This entry determines, by calculations with SCAN in GPAW 26.7.0, the biaxial strain in the (0001) plane that brings the minimum direct gap of AlBPN (P3m1) to 1.630 eV within 0.006 eV. The geometries were taken from an earlier relaxation with PBEsol. Results can be obtained at 0, +0.8, +1.6 and +2.4 % and at no other setting.

Starting at +1.6 %, one obtains 1.687 eV.

Since the result is too high and its trend with the setting is not yet known, a further run follows at 0 %, with 1.755 eV.

The straight line through the two most recent results meets the target at about +2.94 %. The nearest possible setting is +2.4 %, and it gives 1.634 eV.

The result meets the target within the tolerance, and the search stops here, after three runs.